Question: at which biaxial strain in the (001) plane does the volume per atom of Y2Hf2O7 (Fd-3m) reach 12.517 Å³, within 0.030 Å³? Answered with MACE-MPA-0+D3(BJ) calculations in MACE 0.3.16. Only the settings -3, -2, -1 and 0 % are open for runs.

The first run, at -1 %, gives 12.862 Å³. The last result is too high, and stretching a crystal usually gives it more volume. The next run therefore uses -3 % and gives 12.526 Å³. This meets the target within the tolerance, and no further runs are needed.